Here's a search through 11 single layers for an electron affinity of 4.8 eV (tolerance 0.1 eV). Each electron affinity is a PBEsol+D3 calculation in GPAW, done one candidate at a time. The structures themselves come from an earlier relaxation with PBEsol, not with the method used here. Here is the band gap for each candidate, taken from earlier calculations:

```
candidate,band gap (eV)
As2Se3,1.38
As2Te3,0.75
GeP,1.69
PbP,0.67
As2S3,1.94
Al4Te2SeS,1.60
SiP,1.76
CaMg2Br6,4.70
InSbTe2Se,0.56
As2O3,4.14
CaMg2Cl6,5.55
```

The earlier results for single layers point to a trend: a larger band gap mostly goes along with a smaller electron affinity. That's what guides the choice here.

1. First up: As2S3, with an electron affinity of 3.8 eV.
2. Too low. Moving to a smaller band gap, the next candidate is InSbTe2Se (0.56 eV), which gives 4.7 eV.

It's within the tolerance, so this is the one. Total: two runs.